This section seeks the strain along [010] under uniaxial stress that brings the transverse strain of Ni3Ag2Sn2 (C2/m) to 0.6 %, within 0.1 %. The calculations are done with PET-OMat-S in UPET 0.3.1. Within this work, runs are possible at -1.5, -0.75, +0.75 and +1.5 % and at no other settings.

A first run is made at +1.5 % and gives −0.6 %. It is known that a crystal that is stretched in one direction usually shrinks across it. With the present value too low, the next run therefore uses +0.75 %, which yields −0.3 %.

From a straight line through the last two points, about −1.50 % should reach the target. Running at the nearest setting, −1.5 %, gives 0.6 %. With this value inside the tolerance, the search is complete after three runs.